KNbO3 (cubic perovskite): pressure required for a target volume per atom

For KNbO3 (cubic perovskite), the pressure giving a volume per atom of 11.33 Å³ within 0.08 Å³ is sought by calculation (r2SCAN, the unnamed code). Available settings for the runs: -2, -1, 0, 0.9, 2.1, 4.5, 9, 15, 22.5 and 30 GPa. No other values can be run.

Run 1, at 0 GPa, gives 12.76 Å³. Value too high at this point. Because pressure lowers the volume per atom, the correction points toward 0.9 GPa. Run at 0.9 GPa: 12.71 Å³. A linear estimate gives about 25.74 GPa. Run at 22.5 GPa, nearest possible: 11.62 Å³. Straight-line estimate: 28.25 GPa. Next run at the nearest available setting, 30 GPa. Result 11.34 Å³. The target was 11.33 Å³, and this result is within tolerance. Done.